Finding a crystal with a chosen minimum direct gap among crystals of space group C2

Here we have 15 crystals of space group C2, and we look for one with a minimum direct gap of 5.7 eV, within 0.2 eV. The minimum direct gap is calculated for one candidate at a time with r2SCAN in the unnamed plane-wave code.

Each candidate's volume per atom is known from earlier calculations, as shown in this table:

\begin{tabular}{lr}
\hline
candidate & volume per atom (Å³) \\
\hline
GeC2O6 & 8.9 \\
AlPSe2S2 & 24.9 \\
SiGe3O8 & 14.5 \\
Si2CO6 & 10.2 \\
Al2Ag2SeS3 & 22.0 \\
Sc4AlGaN6 & 10.6 \\
Si3CO8 & 11.5 \\
YSc4GaN6 & 11.7 \\
Si3GeO8 & 14.3 \\
CdHg2Te3 & 32.9 \\
Cu3PSe2S2 & 18.7 \\
Si5Sn7 & 28.3 \\
Mg2Cd2Te3Se & 32.6 \\
KAgSb2S4 & 27.6 \\
Al2Cu2TeS3 & 20.4 \\
\hline
\end{tabular}

To choose well, we use what earlier results show for crystals of space group C2, namely that a larger volume per atom mostly comes with a smaller minimum direct gap.

We begin with Sc4AlGaN6, and the result is 1.9 eV. That is too low, so next we try a crystal with a smaller volume per atom: GeC2O6, whose volume per atom is 8.9 Å³. It gives 5.7 eV. This crystal meets the target of 5.7 eV, so no more candidates need to be checked. In total the search took two runs.